Calculations with PET-OMat-S in UPET 0.3.1 determine which biaxial strain in the (001) plane brings the density of TiNbMoN3 (Amm2) to 7.31 g/cm³, within 0.02 g/cm³. The available settings are restricted to -1.6, -0.8, 0, +0.8 and +1.6 %.

A first calculation at −1.6 % gives 7.64 g/cm³.

With the result too high, the search turns to the side indicated by physics: stretching a crystal usually lowers its density. Accordingly, −0.8 % is run next and returns 7.56 g/cm³.

Fitting a straight line to the last two results puts the target near +1.70 %. The run is made at +1.6 %, the nearest available setting, and gives 7.31 g/cm³.

This meets the target of 7.31 g/cm³ within the tolerance, and the search is complete after three runs.